Calculations with PET-OMAD-S in UPET 0.3.1 are used to find the biaxial strain in the (010) plane at which the strain normal to the plane of Zn4S3O (Cm) is 2.37 %, within 0.20 %. Calculations can be carried out only at -2.4, -1.2, +1.2 and +2.4 %.

Starting at +2.4 %, the calculation returns −1.91 %. The current value is too low. It is known that a crystal that is stretched in a plane usually gets thinner across it. The search therefore moves to +1.2 %, which yields −0.96 %.

Linear estimation from the last two results places the target near −3.0 %. The closest setting available is −2.4 %, where the value is 2.34 %. The result is within the tolerance, so the search is complete after three runs.

The following table collects all runs described above, in chronological order.

| strain (%) | normal strain (%) |
|---|---|
| 2.4 | −1.91 |
| 1.2 | −0.96 |
| −2.4 | 2.34 |